Adjusting biaxial strain in the (001) plane to reach a target minimum direct gap in AlGa2As2P (C2)

For AlGa2As2P (C2), the biaxial strain in the (001) plane is sought at which the minimum direct gap equals 0.97 eV to within 0.02 eV. The minimum direct gap is calculated with PBEsol using Quantum ESPRESSO. Only the settings 0, +0.75, +1.5 and +2.25 % were available for the calculations.

Starting at 0 %, the calculation yielded 1.22 eV. Because the first run was made at the extreme setting and its result was too high, the search can proceed in one direction only. The run at +1.5 % followed and gave 1.03 eV. According to a linear estimate based on the last two runs, the target lies at about +1.97 %. The nearest possible setting is +2.25 %, and it gave 0.93 eV. The target of 0.97 eV is bracketed by the results for +1.5 % and +2.25 %, which are neighbours among the available settings. Both miss the tolerance, so no setting is accepted. The result for +2.25 % is the closest, at 0.93 eV. By linear interpolation the target would be reached at about +1.95 %.